Which of 12 crystals that contain silver has a minimum direct gap of 1.359 eV, within 0.080 eV? To find out, we calculate the minimum direct gap with PBEsol in GPAW, one candidate at a time.

From previous calculations, the candidates have these values of formation energy:

```
candidate   structure  formation energy (eV/atom)
Y2CuAgCl8         P-4                       -1.66
CsAgPb2Br6     P4/mmm                       -0.85
CsAgP2S6         Imm2                       -0.39
Na7AgO4          R-3m                       -0.89
InAgGe2O6         R-3                       -1.35
YZnAgP2          P3m1                       -0.72
GaAgTe2         I-42d                       -0.24
MgAg2GeTe4        I-4                       -0.22
NaAgBr2          R-3m                       -1.02
LiBeAgS2        I-4m2                       -0.54
Al2CuAgTe4        I-4                       -0.29
Ag2SiTe3           Cc                       -0.03
```

Earlier results for crystals that contain silver offer a useful guide: those with a higher formation energy mostly have a smaller minimum direct gap.

We start with MgAg2GeTe4, which comes out at 0.220 eV.

The result is below the target, so we turn to a crystal with a lower formation energy, namely CsAgPb2Br6 (-0.85 eV/atom), which gives 1.359 eV.

That settles it: this crystal is the one we were after.